Search among crystals that contain niobium for a set band gap

This memo tracks a search over 11 crystals that contain niobium. Target band gap: 2.68 eV, within 0.10 eV. Runs use PBE+rVV10L in VASP, one crystal at a time. The input structures had already been relaxed using PBEsol. The mean atomic mass of each candidate is already known:

```
candidate	structure	mean atomic mass (u)
HfNb2N3	P-3m1	68
TiTa2NbCo8	R3m	81
LaNbO4	Pmn2_1	49
TiNb2Ru3	P-3m1	89
ZrTaNb2N4	R-3m	64
NbN	WC type	53
ScNbO4	Pmn2_1	34
YNbPb2O6	Fm-3m	69
Sr3ScNbO7	I4mm	43
Ta3NbO10	Pm	57
YNbO4	Pmn2_1	41
```

Earlier results for crystals that contain niobium show that a higher mean atomic mass mostly goes with a smaller band gap. This guides the choice.

We start with TiNb2Ru3. Result: 0.00 eV. The result is below target. We move to a lower mean atomic mass and pick NbN (53 u). Result: 0.00 eV. Too low. We choose ScNbO4, with a lower mean atomic mass of 34 u. It gives 2.64 eV. The target was 2.68 eV. This crystal meets it, so the search stops.